## Finding the pressure that gives InP (zinc blende) a desired volume per atom

To find out which pressure gives InP (zinc blende) a volume per atom of 23.56 Å³, within 0.08 Å³, we carry out a series of Vashishta calculations in LAMMPS 22 Jul 2025. Calculations are available only at the following settings: 0, 1.5, 3 and 6 GPa.

At 0 GPa, the first run gives 25.26 Å³. With the result too high, we can rely on a simple physical fact: pressure lowers the volume per atom. The setting that this suggests next is 3 GPa, and it gives 24.34 Å³. A straight line through the last two runs reaches the target at about 5.5 GPa. The nearest available setting is 6 GPa, which gives 23.60 Å³. This is within the tolerance, so the search ends here after three runs.